At which share of S replaced by Se does the mean nearest-neighbour distance of FeCo8S8 (Fm-3m) reach 2.228 Å, within 0.004 Å? I answered this with PET-OMat-S calculations in UPET. The only settings available for runs are 0, 37.5, 50, 75 and 100 %.

The first run, at 75 %, gives 2.243 Å. The result is too high. I made a second run at 100 % to find the direction, and it gives 2.289 Å. This went the wrong way, and the next run is at 37.5 % instead, with 2.222 Å.

The target lies between the results at 37.5 % and 75 %, so I tried 50 %, in between. It gives 2.231 Å. 50 % gives 2.231 Å, close enough to 2.228 Å. Done after four runs. If I interpolate between runs, the setting for exactly 2.228 Å is about 45.8 %.